### Screening crystals of three elements for a target band gap

Among 10 crystals of three elements, we look for one whose band gap equals 1.9 eV, within 0.3 eV, calculating one candidate after another with evGW0@r2SCAN in VASP. All calculations use structures relaxed beforehand with r2SCAN.

The table below lists the known mean atomic mass for every candidate.

```
candidate          mean atomic mass (u)
Mg8Si3Ge (Pm-3m)                  29.28
LiScO2 (I4_1/amd)                 20.97
AlGa7N8 (P3m1)                    39.19
AlGa2P3 (I-4m2)                   43.23
AlGa3O6 (R3)                      33.21
SrZrO3 (I4/mcm)                   45.37
PtSnS4 (Imma)                     73.67
Li2SnF6 (P321)                    27.40
In3As2P (I-4m2)                   87.55
MgZn3Te4 (P3m1)                   91.36
```

The search draws on earlier results for crystals of three elements, which show that a higher mean atomic mass mostly comes with a smaller band gap.

For the first candidate, AlGa2P3, the calculation yields a band gap of 2.4 eV. The result lies above the target. We move to a higher mean atomic mass and take SrZrO3 (45.37 u), which yields 5.7 eV. The result for SrZrO3 moves away from the target, against the rule of thumb, so the mean atomic mass does not decide the outcome alone. The search continues. To bring the result down toward the target, we choose a higher mean atomic mass: PtSnS4 with 73.67 u, giving 1.8 eV. With this result, the crystal matches the target, and the search finishes.